At what biaxial strain in the (001) plane does the density of HgI2 (P4_2/nmc) come to 6.26 g/cm³, within a tolerance of 0.01 g/cm³? Calculations with PBE+D3(BJ) in VASP are used to find out. For this question the available runs cover -2.4, -1.2, 0, +1.2 and +2.4 % only.

A first calculation at +1.2 % returns 6.22 g/cm³. The value so far is too low, and since stretching a crystal usually lowers its density, the next setting to try is −1.2 %, which gives 6.30 g/cm³. By a linear estimate from the last two runs, the target should lie near 0.0 %. Using the closest available setting, 0 %, gives 6.26 g/cm³. The value is close enough to the target of 6.26 g/cm³, which ends the search after three runs.

The table that follows lists each of these runs in turn, in the order they were made.

```
strain (%),density (g/cm³)
1.2,6.22
-1.2,6.30
0,6.26
```